Among 11 crystals that contain yttrium, the search is for a crystal with a band gap of 1.0 eV, allowing 0.1 eV. Each candidate's band gap is computed in turn with PBE in Quantum ESPRESSO. For each candidate, the mean nearest-neighbour distance is already known from previous calculations:

\begin{tabular}{lr}
\hline
candidate & mean nearest-neighbour distance (Å) \\
\hline
YH2F (P4/mmm) & 2.14 \\
Y2ZnCu (Heusler) & 3.05 \\
YTaO4 (P-4m2) & 2.10 \\
YAlN2 (I4\_1/amd) & 2.05 \\
YAlGaN3 (Cc) & 1.97 \\
YAl3N4 (P3m1) & 1.94 \\
LaYN2 (P4/mmm) & 2.56 \\
Y2ScInN4 (C2/m) & 2.34 \\
YIn4N5 (Immm) & 2.34 \\
Na2LaYO4 (C2/m) & 2.37 \\
Y2CN (R-3m) & 2.48 \\
\hline
\end{tabular}

For crystals that contain yttrium, earlier work suggests a general tendency: where the mean nearest-neighbour distance is larger, the band gap is mostly smaller. The search makes use of this.

For Y2CN, the first crystal examined, the result is 0.0 eV. Too low, then. Moving to a smaller mean nearest-neighbour distance leads to Y2ScInN4 (2.34 Å), for which the calculation returns 1.0 eV. This is the crystal the search was meant to find, and it took two runs to reach it.